Calculations with SevenNet-0 in SevenNet 0.13.0 are run on one candidate at a time to find which of 12 crystals that contain cadmium has a longitudinal speed of sound of 2.940 km/s, within 0.100 km/s. The table below shows the mean nearest-neighbour distance of every candidate, as known from earlier calculations.

<table>
<tr><th>candidate</th><th>structure</th><th>mean nearest-neighbour distance (Å)</th></tr>
<tr><td>CdSiSbN</td><td>P3m1</td><td>2.069</td></tr>
<tr><td>AlGa3Cd4As4S4</td><td>R3m</td><td>2.439</td></tr>
<tr><td>CsCdF3</td><td>cubic perovskite</td><td>2.473</td></tr>
<tr><td>Mg2ZnCd3O6</td><td>Cm</td><td>2.053</td></tr>
<tr><td>MgAl4CdO8</td><td>F-43m</td><td>1.958</td></tr>
<tr><td>CdPbTeSe</td><td>R3m</td><td>3.004</td></tr>
<tr><td>Zn2CdCo6Si3</td><td>Cmmm</td><td>2.408</td></tr>
<tr><td>GdCd2</td><td>cubic Laves</td><td>3.145</td></tr>
<tr><td>Th8CdCu3</td><td>P422</td><td>3.006</td></tr>
<tr><td>Mg3CdH6F2</td><td>Amm2</td><td>1.929</td></tr>
<tr><td>ZnCd2HgS4</td><td>Cm</td><td>2.462</td></tr>
<tr><td>Mg2Zn3Cd2O7</td><td>R3m</td><td>2.022</td></tr>
</table>

Since earlier results for crystals that contain cadmium show that those with a larger mean nearest-neighbour distance mostly have a lower longitudinal speed of sound, the mean nearest-neighbour distance served as a guide in choosing the next candidate.

1. A first calculation, for Mg2Zn3Cd2O7, returns 5.468 km/s.
2. Being above the target, this calls for a larger mean nearest-neighbour distance. The next candidate is therefore CdPbTeSe, whose mean nearest-neighbour distance of 3.004 Å leads to 2.921 km/s.

With this the search ended, since this crystal meets the target of 2.940 km/s, after two runs in total.